# Identification of a crystal with the required elastic constant C13 among crystals that contain nitrogen

From 14 crystals that contain nitrogen, a crystal with an elastic constant C13 of 45.31 GPa, within 6.00 GPa, is to be found. Candidates are calculated singly with PBE in VASP 6.6.1.

Values of volume per atom already calculated for the candidates are collected in the following table.

| candidate | structure | volume per atom (Å³) |
|---|---|---|
| YSc4N5 | I4/m | 12.2 |
| HfCrN2 | P4/mmm | 10.6 |
| AlMoN2 | P3m1 | 11.3 |
| GeSnN2 | R3m | 17.9 |
| TcN | NiAs type | 9.7 |
| SrCuN | P6_3/mmc | 15.7 |
| B3PN2 | I-4m2 | 7.7 |
| AlInB2N4 | P3m1 | 9.4 |
| YSc2N3 | I4/mmm | 12.7 |
| Y2Sc2InN5 | I4/mmm | 13.2 |
| Sc2InN3 | I4/mmm | 12.1 |
| AlBPN | P3m1 | 11.6 |
| HgSiBiN | P3m1 | 23.8 |
| RbScZnN2 | P-4m2 | 19.5 |

In choosing among the candidates, use is made of the observation that, for crystals that contain nitrogen, a larger volume per atom mostly goes with a lower elastic constant C13. First, AlInB2N4 is calculated. Its elastic constant C13 is 102.53 GPa. The result is too high. YSc2N3, whose volume per atom is larger at 12.7 Å³, follows and gives 92.22 GPa. This is too high, so a crystal with a larger volume per atom is taken next: SrCuN, with 15.7 Å³. It gives 44.01 GPa. This matches 45.31 GPa within the tolerance, so the search is concluded with this crystal.